**Share of Se replaced by Te and the Young's modulus of MgSe (rock salt): locating a target value**

Exercise: at which share of Se replaced by Te does the Young's modulus of MgSe (rock salt) reach 108.6 GPa, within 1.0 GPa? We answer this with calculations using PBEsol in VASP. Calculations are available only at 0, 16.7, 66.7, 83.3 and 100 %.

Start with 16.7 %. The calculation returns 101.6 GPa.

The value is below the target. We do not yet know the direction. A second run at 83.3 % gives 84.4 GPa.

The direction was wrong. A run on the other side, at 0 %, gives 108.6 GPa.

That is within the tolerance, and no further run is needed.